Goal: among 11 crystals of space group I-4, one with a formation energy of -3.0471 eV/atom, within 0.1000 eV/atom. Candidates run one by one with MACE-MPA-0 in MACE 0.3.16.

From earlier calculations, the candidates have the following mean nearest-neighbour distances.

| candidate | mean nearest-neighbour distance (Å) |
|---|---|
| CaTiRuPbO6 | 2.10 |
| SrCaZrTiO6 | 2.11 |
| SrZrTiPbO6 | 2.13 |
| Li2ZnSnS4 | 2.39 |
| HfWS4 | 2.29 |
| Al4Sb2AsP | 2.47 |
| MgSi2GeP4 | 2.34 |
| NaH2N | 1.40 |
| AlGaTe5 | 2.73 |
| ZrHfTiGeO8 | 1.89 |
| TiAlAgTe4 | 2.67 |

Among crystals of space group I-4, a larger mean nearest-neighbour distance has mostly gone with a higher formation energy in earlier results. The choice follows this.

First candidate: MgSi2GeP4, formation energy -0.1709 eV/atom.

This is too high, so a crystal with a smaller mean nearest-neighbour distance is taken next: ZrHfTiGeO8, whose mean nearest-neighbour distance is 1.89 Å. It gives -3.0609 eV/atom.

It is within tolerance, so this is the crystal sought.